This search looks among 16 films with (111) faces for one whose surface energy equals 0.931 J/m², within 0.050 J/m². Candidates are calculated one after the other with EAM in LAMMPS. For each candidate, the mean nearest-neighbour distance is already known from previous calculations and is listed below.

| candidate | crystal structure | film | mean nearest-neighbour distance (Å) |
|---|---|---|---|
| NiAu3(111) | Cu3Au type | 6.8 Å | 2.7119 |
| Pd(111) | fcc | 6.7 Å | 2.6951 |
| Co3Au(111) | Cu3Au type | 4.2 Å | 2.5156 |
| Ag3Pd(111) | Cu3Au type | 4.7 Å | 2.7318 |
| Co(111) | fcc | 8.1 Å | 2.4626 |
| Al3Ag(111) | Cu3Au type | 18.8 Å | 2.8402 |
| Ru(111) | fcc | 4.4 Å | 2.6786 |
| AuPd3(111) | Cu3Au type | 9.1 Å | 2.7298 |
| AlCu3(111) | Cu3Au type | 8.5 Å | 2.5457 |
| Co3Ag(111) | Cu3Au type | 6.4 Å | 2.5480 |
| Ag3Pt(111) | Cu3Au type | 6.9 Å | 2.7584 |
| TaCo3(111) | Cu3Au type | 10.5 Å | 2.5497 |
| Pt(111) | fcc | 6.9 Å | 2.6954 |
| Au3Pt(111) | Cu3Au type | 9.3 Å | 2.7510 |
| Au3Pd(111) | Cu3Au type | 7.0 Å | 2.7766 |
| Al2Pt(111) | antifluorite | 13.6 Å | 2.5349 |

In earlier results for films with (111) faces, the surface energy mostly falls as the mean nearest-neighbour distance rises, so that a larger mean nearest-neighbour distance goes with a lower surface energy. The candidates are chosen accordingly.

The search begins with TaCo3(111), which gives 2.066 J/m².

The result is above the target. The search therefore moves to a crystal with a larger mean nearest-neighbour distance, Au3Pd(111) (2.7766 Å), which gives 1.050 J/m².

From the last two points, a straight line predicts a mean nearest-neighbour distance of roughly 2.8032 Å. The nearest remaining crystal is Al3Ag(111), with 2.8402 Å. It yields 0.954 J/m².

This crystal is the one that was looked for, so the search ends here.